### Choosing the biaxial strain in the (0001) plane for a wanted density of In2NiSnO6 (P-6m2)

Target: a density of 6.525 g/cm³ for In2NiSnO6 (P-6m2), within 0.010 g/cm³. The biaxial strain in the (0001) plane is varied in PBEsol runs with VASP 6.6.1. Calculations can be done at 0, +1.2, +2.4 and +3.6 % and at no other settings.

The search starts at 0 %, which gives 6.770 g/cm³. The value so far is too high. Since stretching a crystal usually lowers its density, the next run uses +1.2 %, which gives 6.684 g/cm³.

Drawing a straight line through the last two results puts the target near +3.4 %. The closest available setting is +3.6 %, which gives 6.519 g/cm³. That is close enough to the target of 6.525 g/cm³, and the search stops after three runs.